**Adjusting the share of Sc replaced by Hf to reach a set density of states near the Fermi level in ScN (rock salt)**

The aim was to find the share of Sc replaced by Hf for which ScN (rock salt) has a density of states near the Fermi level of 0.10 states/eV per atom, to a tolerance of 0.01 states/eV per atom. Calculations were carried out with r2SCAN in VASP. Runs are available at 0, 3.7, 6.25 and 12.5 % and at no other settings.

We began at 6.25 %, which yielded 0.07 states/eV per atom. The result lies below the target. To establish the trend, a second point was calculated at 0 %, giving 0.02 states/eV per atom. The last two results, joined by a straight line, point to about 10.0 %. A calculation at the nearest available setting, 12.5 %, gave 0.10 states/eV per atom. The result is within the tolerance, and no further runs were needed. In total the search took three runs.

For reference, the runs described above are summarised below in chronological order.

```
share replaced (%)  DOS within 0.4 eV of the Fermi level (states/eV per atom)
6.25                                                                     0.07
0                                                                        0.02
12.5                                                                     0.10
```